Adjusting pressure to reach a target volume per atom in SnBi2Te4 (I-4m2)

At which pressure does SnBi2Te4 (I-4m2) have a volume per atom of 35.127 Å³, to within 0.200 Å³? Calculations with PBE in VASP are used to answer this. We can run the calculations at 0, 1, 2, 3 and 4 GPa, and at no other settings.

The first run, at 3 GPa, gives 33.620 Å³.

The value so far is too low. Because pressure lowers the volume per atom, the next run uses 1 GPa, which gives 35.166 Å³.

Being within the tolerance, this result concludes the search.

By interpolation, the value would be exactly 35.127 Å³ at about 1.05 GPa.